The pressure at which GaInTe2 (I222) reaches a target lattice parameter a

The task: find the pressure at which GaInTe2 (I222) has a lattice parameter a of 6.875 Å, to within 0.008 Å. We compute with r2SCAN+rVV10 in the unnamed code. Runs are possible at 0, 0.5, 1 and 2 GPa, and at no other setting.

The search begins at 0 GPa, which gives 6.945 Å.

We know that pressure usually shortens the lattice parameters. With the current value too high, this points to 1 GPa, which yields 6.895 Å.

That moves toward the target but falls short, so the next run is at 2 GPa, which yields 6.853 Å.

The target 6.875 Å lies between the results for 1 GPa and 2 GPa, which are neighbouring settings, but neither result falls within the tolerance. The closest is 1 GPa, with 6.895 Å. A straight line between the two results reaches the target at about 1.48 GPa.

The following table collects the runs in the sequence in which they are carried out.

| pressure (GPa) | a (Å) |
|---|---|
| 0 | 6.945 |
| 1 | 6.895 |
| 2 | 6.853 |